**Screening crystals of the Cu3Au type that contain aluminium for a target Fermi velocity**

The question addressed here is which of 9 crystals of the Cu3Au type that contain aluminium has a Fermi velocity of 7.995 ×10⁵ m/s, within 0.300 ×10⁵ m/s. The Fermi velocity is calculated with LDA in VASP 6.6.1, one candidate at a time.

Prior to the search, the mean atomic mass of each candidate is known. These values are given below.

| candidate | mean atomic mass (u) |
|---|---|
| YAl3 | 42 |
| LiAl3 | 22 |
| ScAl3 | 31 |
| LuAl3 | 64 |
| AlPd3 | 87 |
| Al3Rh | 46 |
| Al3Cu | 36 |
| AlPt3 | 153 |
| ZrAl3 | 43 |

Earlier results for crystals of the Cu3Au type that contain aluminium show that those with a higher mean atomic mass mostly have a lower Fermi velocity. This guides the choice of candidates.

For LiAl3, the first candidate, the calculated Fermi velocity is 11.540 ×10⁵ m/s. The result lies above the target. Moving to a higher mean atomic mass, the next candidate is LuAl3, at 64 u, and it gives 8.117 ×10⁵ m/s. The result matches the target of 7.995 ×10⁵ m/s, so this is the crystal that was looked for.